# Selection by electron affinity within a set of films that contain oxygen

We sought to identify which of 14 films that contain oxygen has an electron affinity of 2.018 eV, to within 0.100 eV, by calculating the electron affinity of one candidate at a time with RPBE in SIESTA 5.4.2. The structures were not relaxed in this step but had already been optimised with PBEsol.

The table below gives the band gap of every candidate as known from previous calculations.

| candidate | crystal structure | film | band gap (eV) |
|---|---|---|---|
| AlGaO3(11-20) | R3c | 4.9 Å | 2.13 |
| LaLuY2O6(11-20) | P3m1 | 3.7 Å | 3.23 |
| ScPO4(110) | I4_1/amd | 9.3 Å | 4.19 |
| Sr2MgB2O6(100) | C2/m | 3.9 Å | 3.07 |
| NaScO2(11-20) | R-3m | 6.3 Å | 3.39 |
| AlIn2Cu3O6(100) | C2/m | 5.1 Å | 1.16 |
| MgScGaO4(11-20) | R3m | 6.6 Å | 3.45 |
| TaCuO3(11-20) | R-3c | 7.8 Å | 1.40 |
| LaMg2TaO6(11-20) | R-3 | 5.6 Å | 3.69 |
| TiO2(010) | P2_1/c | 9.7 Å | 2.00 |
| LiAlO2(001) | P4_12_12 | 4.7 Å | 3.63 |
| HfSnO4(010) | P2_1/m | 6.9 Å | 2.89 |
| AlInO3(010) | Cc | 12.1 Å | 2.23 |
| GeSnO4(001) | P2_1/c | 7.4 Å | 0.93 |

Among films that contain oxygen, earlier results show that a larger band gap generally goes with a smaller electron affinity. This trend guided the choice of candidates.

The first candidate, AlGaO3(11-20), gave an electron affinity of 4.490 eV. The result lies above the target. The next candidate, LaMg2TaO6(11-20), has a larger band gap (3.69 eV) and gave 1.960 eV. This crystal thus satisfies the target of 2.018 eV and concludes the search.